Which biaxial strain in the (001) plane gives AlInP2 (P-4m2) a band gap of 2.848 eV, within 0.007 eV? Runs with PBEsol0 in PySCF 2.15.1 settle it. Geometries come from an earlier relaxation with PBEsol. You can run the calculation at -1.5, -1, -0.5 and 0 %, but at no other setting.

Starting point: 0 %, giving 2.885 eV.

Since the first run, at an extreme setting, came out too high, the search can only move in one direction. -0.5 % is next and yields 2.844 eV.

That meets the target 2.848 eV within the tolerance. Search complete after two runs.

Between the runs, interpolation gives about -0.451 % for a value of exactly 2.848 eV.